# A screen of crystals of three elements for a chosen minimum direct gap

We sought, among 10 crystals of three elements, one with a minimum direct gap of 0.996 eV, within 0.080 eV. The minimum direct gap was calculated for one candidate at a time, using PBE in VASP. Values of the formation energy from earlier calculations are available for all candidates and are collected in the table below.

| candidate | formation energy (eV/atom) |
|---|---|
| TaVO5 (P4/nmm) | -2.62 |
| Si2TeO3 (C2) | -1.99 |
| LuYO3 (R32) | -3.53 |
| B5Sb3As2 (R3m) | 0.28 |
| Sc3GaN4 (P-6m2) | -1.37 |
| Ta2ZnO6 (P4_2/mnm) | -2.54 |
| Ga3InO6 (R-3) | -1.72 |
| NaLiS (P6_3/mmc) | -1.17 |
| Li6MoO6 (R-3) | -2.04 |
| GaAgO2 (R3m) | -1.15 |

Guided by earlier results for crystals of three elements, candidates were chosen on the basis that a higher formation energy mostly goes with a smaller minimum direct gap among them.

The first candidate, NaLiS, gives a minimum direct gap of 3.085 eV. Next, B5Sb3As2 was chosen for its higher formation energy of 0.28 eV/atom, since the previous value was too high. It yields 0.835 eV. Next, GaAgO2 was chosen for its lower formation energy of -1.15 eV/atom, since the previous value was too low. It yields 0.983 eV. This crystal is therefore the one sought, and the search ended after three runs.